**Finding the pressure that gives MgAgSb (half-Heusler) a chosen Young's modulus**

Which pressure gives MgAgSb (half-Heusler) a Young's modulus of 58 GPa within 1 GPa? Runs with PET-OMAD-S in UPET 0.3.1 answer this. Calculations can be run at 0, 1.5, 3 and 6 GPa and at no other settings.

The first run, at 0 GPa, gives 42 GPa. Since the first run, at an extreme setting, fell short, the remaining candidates all lie on one side. 1.5 GPa gives 46 GPa. A straight line through the last two runs reaches the target at about 6.0 GPa. The nearest available setting, 6 GPa, gives 58 GPa. The search is complete after three runs, as this result lies within tolerance.